We sought the biaxial strain in its plane at which the mean nearest-neighbour distance of LaYTe6 (single layer) reaches 3.2166 Å, within 0.0050 Å, using PET-OMat-S calculations in UPET. Runs are available at 0, +0.75, +1.5 and +3 % and at no other settings.

The initial setting of 0 % results in 3.1785 Å. The current value is too low. As stretching a crystal usually moves its atoms apart, the appropriate next setting is +1.5 %, and this yields 3.2062 Å. The change is in the correct direction but too small. A run at +3 %, further along, gives 3.2300 Å. Although the target of 3.2166 Å is bracketed by the results for the adjacent settings +1.5 % and +3 %, both lie outside the tolerance. Of the two, +1.5 % gives the closer value, 3.2062 Å. Linear interpolation suggests that the target would be reached at roughly +2.16 %.